# Selecting from crystals that contain hafnium by mean nearest-neighbour distance

This section searches 11 crystals that contain hafnium for a mean nearest-neighbour distance of 2.40 Å, with a tolerance of 0.02 Å. We compute the mean nearest-neighbour distance of one candidate after another with r2SCAN in GPAW 26.7.0. Before any calculation, we have the mean atomic mass of every candidate, as follows.

```
candidate	mean atomic mass (u)
Zr2Hf2SeS7 (Cm)	70.2
ZrHfO4 (P-4m2)	55.6
Hf3TaC4 (Pm-3m)	95.6
HfSi2GeO8 (P3m1)	36.3
BaSrHf2O6 (Fm-3m)	67.8
SrCaZrHfO6 (F-43m)	49.3
CaHfPd4P4 (C2/m)	76.8
HfWSiC (R3m)	100.6
BaSrHf2O6 (P4/mmm)	67.8
Zr2Hf3Ti2Si5 (C2)	79.5
Hf2TiO6 (P-3m1)	55.6
```

Within crystals that contain hafnium, a crystal with a higher mean atomic mass mostly also has a larger mean nearest-neighbour distance, according to earlier results. The choice of the next candidate rests on this.

The search starts with Hf2TiO6. Its mean nearest-neighbour distance is 2.12 Å. This result is too low, so we turn to a crystal with a higher mean atomic mass: CaHfPd4P4, whose mean atomic mass is 76.8 u. It gives 2.40 Å. With this crystal the search reaches its goal. It takes two runs in all.